## The biaxial strain in the (0001) plane at which AlGa2As3 (P3m1) attains a chosen band gap

We next determine the biaxial strain in the (0001) plane that gives AlGa2As3 (P3m1) a band gap of 0.81 eV, within 0.02 eV, through a series of PW91 calculations in SIESTA. The crystal structures had been relaxed with PBEsol before these calculations. Runs are available at -1.2, 0, +1.2 and +2.4 % and at no other settings.

Beginning at 0 %, we find 0.72 eV. This is too low, and a single run does not tell us which way to go, so we made a second run at -1.2 %. It gives 0.82 eV. This meets the target of 0.81 eV within the tolerance, which concludes the search.